# The transverse speed of sound of crystals that contain carbon and the choice of a crystal

We now seek, among 16 crystals that contain carbon, a crystal with a transverse speed of sound of 3.43 km/s, allowing 0.07 km/s. The transverse speed of sound is obtained with PET-MAD-S 1.6 in UPET for one candidate after another. The mean atomic mass is already known for all candidates. It is listed in the following table.

```
candidate           mean atomic mass (u)
Sn5C3 (P-43m)                      78.70
TiTaNb2C4 (P2/m)                   57.83
ZrTa4W3C8 (R3m)                    91.41
TiMoC (I-4m2)                      51.94
TaAlC2 (R-3m)                      57.99
Zr2Nb2CN (P4mm)                    65.71
HfVCN (R3m)                        63.86
TaNbVC3 (P-3m1)                    60.14
NbWC (R3m)                         96.25
Hf4C3N (Pm-3m)                     95.50
Nb6C2N (P312)                      66.16
Nb6CN2 (P312)                      66.38
Ti3CN2 (P-3m1)                     30.60
TiC (zinc blende)                  29.94
Hf3TiAl2C2 (P-3m1)                 82.67
TaMo2CN2 (P-6m2)                   68.81
```

Earlier results for crystals that contain carbon show that those with a higher mean atomic mass mostly have a lower transverse speed of sound. This guides the choice of the next candidate.

We begin with Nb6CN2 and obtain 3.19 km/s. The value falls short, so we pick TaNbVC3, whose mean atomic mass is lower at 60.14 u. It yields 4.05 km/s. A linear estimate from the last two results places the target near a mean atomic mass of 64.64 u. The closest candidate left is HfVCN, with 63.86 u. It yields 3.98 km/s. Too high. Following the rule of thumb, we choose Nb6C2N, whose mean atomic mass of 66.16 u is higher, and find 2.96 km/s. Since the value is too low, the next candidate is Zr2Nb2CN, with a lower mean atomic mass of 65.71 u. Its result is 3.42 km/s. Since the result is within the tolerance, the search has found its crystal.